Pressure required for a given mean nearest-neighbour distance in SrMnBi2 (I4/mmm)

Calculations with N12 in VASP locate the pressure that brings the mean nearest-neighbour distance of SrMnBi2 (I4/mmm) to 3.004 Å, within 0.004 Å. Values exist only at 0, 1.5, 3 and 6 GPa, with no intermediate settings.

Initially, at 0 GPa, the value is 3.042 Å. With the current value too high, the search moves to 1.5 GPa, because pressure usually brings the atoms closer together. This setting gives 3.017 Å. A further step, to 6 GPa, yields 2.961 Å. By a straight line through the two latest runs, the target lies at about 2.5 GPa, so 3 GPa is next, giving 2.996 Å. The search finds no suitable setting. Results for 1.5 GPa and 3 GPa, which are neighbours, bracket 3.004 Å without either falling within the tolerance. Interpolating linearly between them gives about 2.4 GPa, while the closest actual setting is 3 GPa, at 2.996 Å.

A complete list of the runs, in the order made, follows.

| pressure (GPa) | mean nearest-neighbour distance (Å) |
|---|---|
| 0 | 3.042 |
| 1.5 | 3.017 |
| 6 | 2.961 |
| 3 | 2.996 |